Among 15 crystals that contain niobium, which one has a volume per atom of 12.2 Å³ to within 0.2 Å³? I find out by calculating candidates one by one with PET-MAD-S 1.6, in UPET 0.3.1.

I list the candidates with their mean atomic mass, which is known in advance.

| candidate | mean atomic mass (u) |
|---|---|
| NbRu2Mo (I4/mmm) | 97.75 |
| NbWAsC (Pmma) | 90.92 |
| Zr3Nb5Si8 (Pm) | 60.18 |
| Nb6SiC2N3 (Amm2) | 54.30 |
| LiNbO3 (P4mm) | 29.57 |
| TaNb3C4 (Pm-3m) | 63.46 |
| Nb2CN (C2/m) | 52.96 |
| NbWCN (Pmma) | 75.69 |
| NbVN2 (P-6m2) | 42.97 |
| Zr2NbMo2C5 (I4/mmm) | 52.73 |
| Nb4N5 (I4/m) | 49.07 |
| Nb2AsP (Pc) | 72.93 |
| Zr4HfNb2N7 (C2/m) | 59.09 |
| TaNbMoSi6 (P2) | 59.81 |
| ZrTiNbN3 (I4mm) | 45.67 |

In earlier results for crystals that contain niobium, crystals with a higher mean atomic mass mostly had a larger volume per atom. I rely on this when picking the next candidate.

NbRu2Mo comes first and gives 15.2 Å³. Too high. I therefore pick Nb2AsP, whose mean atomic mass is lower at 72.93 u, and obtain 16.8 Å³. This goes against the rule: Nb2AsP lies further from the target than before. So mean atomic mass alone does not settle the matter, and I continue. Since the result lies above the target, I choose a candidate with a lower mean atomic mass. It is NbVN2 (42.97 u), and the result is 9.7 Å³. The linear estimate through the last two points is a mean atomic mass of 53.52 u. The nearest candidate still open is Nb2CN, with 52.96 u. The result is 11.2 Å³. On a straight line through the last two results the target lies at a mean atomic mass of about 59.62 u, so I go to TaNbMoSi6, which comes nearest among the rest at 59.81 u. It yields 14.0 Å³. From the last two results, a straight line points to a mean atomic mass of about 55.41 u. I take Nb6SiC2N3, whose mean atomic mass of 54.30 u is the closest remaining, and get 12.1 Å³. The search is complete after six runs, since this is the crystal sought.